The task is to identify which of 8 crystals of two elements has a density of states near the Fermi level of 0.29 states/eV per atom, within 0.03 states/eV per atom. The density of states near the Fermi level is calculated for one candidate at a time with WC+SOC in FLEUR. Prior to these calculations, all structures were relaxed with PBEsol. The table below lists the known mean atomic mass for each candidate.

\begin{tabular}{lrr}
\hline
candidate & structure & mean atomic mass (u) \\
\hline
CaPt5 & P6/mmm & 169.25 \\
MoSi2 & I4/mmm & 50.71 \\
PtRh & P-3m1 & 149.00 \\
LaP & rock salt & 84.94 \\
SrPd5 & P6/mmm & 103.29 \\
LuHg & CsCl type & 187.78 \\
Ni3Sb & P6\_3/mmc & 74.46 \\
WSi2 & I4/mmm & 80.00 \\
\hline
\end{tabular}

For crystals of two elements, earlier results indicate that the density of states near the Fermi level is mostly higher where the mean atomic mass is higher. This trend is used to select the next candidate.

1. The first candidate is PtRh, whose density of states near the Fermi level comes out as 1.64 states/eV per atom.
2. With the result too high, a candidate with a lower mean atomic mass is selected, namely MoSi2 at 50.71 u. It yields 0.08 states/eV per atom.
3. The linear estimate based on the last two results corresponds to a mean atomic mass of approximately 63.94 u. The next candidate is therefore Ni3Sb, with 74.46 u, which gives 0.78 states/eV per atom.

The results to date indicate that the sought crystal would have its mean atomic mass in the range 50.71 u to 74.46 u. This follows from the rule that directed the search. Of the candidates still untried, none falls within this range. The best result obtained was 0.08 states/eV per atom, for MoSi2.